Candidate by candidate, TASK calculations in GPAW test 11 crystals that contain selenium for a band gap within 0.1 eV of 2.1 eV. All calculations start from crystal structures that r2SCAN has already relaxed.

The following table gives the known mean atomic mass of each candidate.

| candidate | mean atomic mass (u) |
|---|---|
| Li2Ga2SeS3 (C2) | 41.06 |
| Hg4Se3S (P-43m) | 133.92 |
| Ge8Te3Se2S3 (C2/m) | 76.12 |
| ZrSe2 (I-42d) | 83.06 |
| GeBi2Te2Se2 (Imm2) | 129.10 |
| BaZrSe3 (cubic perovskite) | 93.09 |
| Cd4Se3S (P-43m) | 89.83 |
| Zn4Se3S (P-43m) | 66.31 |
| GeSe2 (I-42d) | 76.86 |
| Sc2GeTe2Se2 (I-4m2) | 82.24 |
| TlBiSe2 (R-3m) | 142.83 |

For crystals that contain selenium, earlier results link the two properties in opposite directions: where the mean atomic mass is higher, the band gap is mostly smaller. That pattern steers the search.

The search starts with GeBi2Te2Se2. Its band gap is 0.4 eV.

Since the value lies below the target, we choose Cd4Se3S for its lower mean atomic mass, 89.83 u. Its result is 2.1 eV.

With that, the search finds its crystal and ends.